## Finding a crystal with a given formation energy among crystals that contain zirconium

Calculations with PBEsol in the unnamed plane-wave code were run on 12 crystals that contain zirconium, one at a time, to find one whose formation energy reached −1.403 eV/atom within 0.040 eV/atom. Earlier calculations had given the mean nearest-neighbour distance for every candidate. These values are listed below.

```
candidate	structure	mean nearest-neighbour distance (Å)
Zr3NbN4	Pm-3m	2.2543
ZrTaTe2Se2	P2/m	2.6772
ZrNbN2	P-6m2	2.2153
ZrHfGa2P4F2	Imm2	2.3292
ZrHfO4	I4_1/a	2.0639
ZrPtGe	half-Heusler	2.6559
Zr2HfSi3N8	Pm	1.8389
ZrIn	P4/nmm	2.9810
Zr3NbC2N2	R-3m	2.2647
Zr3TaC4	Cmmm	2.2781
Zr3TiN4	Pm-3m	2.2424
SrZr2PbS6	Pmm2	2.5393
```

Previous results for crystals that contain zirconium had shown that the formation energy was mostly higher where the mean nearest-neighbour distance was larger. This was used to pick candidates. A first calculation on Zr3NbN4 gave a formation energy of −1.731 eV/atom. To bring the value up toward the target, a larger mean nearest-neighbour distance was tried: ZrHfGa2P4F2, at 2.3292 Å, which gave −0.985 eV/atom. Fitting a straight line to the last two results pointed to a mean nearest-neighbour distance of about 2.2872 Å. Next was Zr3TaC4, with 2.2781 Å, the nearest available. Result: −0.907 eV/atom. For Zr3TaC4, the result moved away from the target, against the expected trend. The mean nearest-neighbour distance alone did not settle it. The search was continued. Result too high. Moved to a smaller mean nearest-neighbour distance with Zr3NbC2N2 (2.2647 Å): −1.386 eV/atom. The value fell within the tolerance, so the search ended with this crystal.